At which strain along [010] under uniaxial stress does IrWO4 (Cmmm) reach a volume per atom of 10.76 Å³, within 0.01 Å³? We answer that by running LDA calculations in VASP. The runs are limited to -2.4, -1.6, -0.8 and 0 %, with nothing in between.

We start at 0 % and get 10.81 Å³. So far the result is too high. The physics helps here: stretching a crystal usually gives it more volume. Following that, we pick -1.6 %, which comes out at 10.71 Å³. A linear estimate based on the last two runs says about -0.80 %. The nearest setting we have is -0.8 %, giving 10.76 Å³. This is close enough to 10.76 Å³, within the tolerance, so the search is done after three runs.

Putting all of those runs in one place, in order, gives the following table.

| strain (%) | volume per atom (Å³) |
|---|---|
| 0 | 10.81 |
| -1.6 | 10.71 |
| -0.8 | 10.76 |